At which strain along [0001] under uniaxial stress does CrSi2 (P6_222) have a transverse strain of -0.21 %, to within 0.02 %? Calculations with r2SCAN in VASP 6.6.1 are used to answer this. Runs are possible only at the following settings: -1, -0.5, +0.5 and +1 %.

The first run, at +0.5 %, gives -0.11 %. Our value at this stage is too high, and a crystal that is stretched in one direction usually shrinks across it. The next setting is therefore +1 %, with a result of -0.21 %. With this result inside the tolerance, no further runs are needed.